### Which share of Mo replaced by Cr gives FeCoMo4B4 (P4/m) the wanted shear modulus

Runs with SevenNet-l3i5 in SevenNet determine at which share of Mo replaced by Cr the shear modulus of FeCoMo4B4 (P4/m) equals 112 GPa, within 1 GPa. The available runs cover 25, 50, 75 and 100 % and no other settings.

At 100 %, the first calculation yields 132 GPa. An extreme setting gives the first value, and that value is too high. The search therefore continues on the one remaining side with 50 %, which returns 119 GPa. The last two runs, joined by a straight line, point to roughly 23 %. At 25 %, the nearest available setting, the result is 112 GPa. The result matches the target of 112 GPa within the tolerance, and the search stops after three runs.

The table below gives each run in turn, in the order in which it was made.

```
share replaced (%)  shear modulus (GPa)
100                                 132
50                                  119
25                                  112
```